Which of 11 films with (11-20) faces has an electron affinity of 3.27 eV, to within 0.08 eV? Calculations with revPBE in SIESTA 5.4.2, one candidate at a time, answer this. Before these calculations, all structures had been relaxed using PBEsol.

The table below lists the band gap for each candidate, taken from earlier calculations.

```
candidate       crystal structure             film  band gap (eV)
MnCdTe2(11-20)              P-3m1            4.1 Å          0.661
AgInTe2(11-20)                R3m            8.8 Å          0.225
LuYO3(11-20)                 P3m1            7.2 Å          3.065
ZrSiC2(11-20)              P6_3mc            6.6 Å          0.709
CaFeSO(11-20)              P6_3mc            7.5 Å          0.203
CdHgTeS(11-20)                R3m            4.4 Å          2.110
MgSnAs2(11-20)                R3m            8.6 Å          0.693
HgCdSe2(11-20)               P3m1            8.7 Å          1.431
B2PN(11-20)                  P3m1            5.8 Å          0.887
ZrZnO3(11-20)                 R3c           10.6 Å          3.390
Si5Sn(11-20)                 P3m1  4.0 Å, H-capped          2.156
```

For films with (11-20) faces, previous results suggest that the electron affinity is usually smaller when the band gap is larger. This steers the search. A first calculation, for Si5Sn(11-20), yields an electron affinity of 2.85 eV. This is below the target, so we move to a crystal with a smaller band gap, namely HgCdSe2(11-20) (1.431 eV), which gives 4.14 eV. From a straight line through the last two results, the band gap we want is about 1.920 eV. The nearest remaining candidate is CdHgTeS(11-20) (2.110 eV), giving 3.25 eV. The result meets the target of 3.27 eV, so this is the crystal we wanted.